In this exercise, we search 13 crystals of space group Pm that contain sulfur for one with a formation energy of -0.3160 eV/atom, to within 0.0600 eV/atom. Each candidate is calculated separately with PBE in VASP. We start from the volume per atom of each candidate, which earlier calculations provide. The values are collected below.

```
candidate      volume per atom (Å³)
Zr3TiS2O6                    14.689
Ge3SnTe2SeS                  26.671
Zn3Hg2TeSe2S2                25.976
HfMoS5                       24.233
ZrMoS5                       24.365
Nb2GaCoS2                    15.454
Ta3SbS10                     27.708
TiMoS5                       23.153
Hg2Pb2Se3S                   30.170
Zr2As3S12N                   26.585
Nb2InCoS2                    16.648
Ta3Nb3S4O4                   16.876
SrPbS2O6                     15.093
```

Earlier results tell us something useful here: among crystals of space group Pm that contain sulfur, the formation energy is mostly higher when the volume per atom is larger. The choice of candidates follows this trend.

Our first run is for Nb2GaCoS2, which gives -0.6164 eV/atom. Too low. Next is Ta3Nb3S4O4, whose volume per atom is larger, at 16.876 Å³. Its result is -1.4126 eV/atom. Ta3Nb3S4O4 does not follow the rule of thumb and moves us away from the target. The volume per atom is only a rough guide, so we carry on. Since we are below the target, we move to a larger volume per atom and try ZrMoS5, with a volume per atom of 24.365 Å³. This gives -0.5759 eV/atom. Fitting a straight line through the last two results, the target lies near a volume per atom of 26.691 Å³. So we try Ge3SnTe2SeS, with a volume per atom of 26.671 Å³, and obtain -0.1890 eV/atom. A straight line through the last two results puts the target at a volume per atom of about 25.914 Å³. Of the remaining candidates, Zn3Hg2TeSe2S2 (25.976 Å³) comes nearest, and it gives -0.4232 eV/atom. The result is below the target. We therefore pick a crystal with a larger volume per atom, Zr2As3S12N (26.585 Å³), and get -0.3249 eV/atom. The result is within the tolerance, and this crystal is the one the search was after.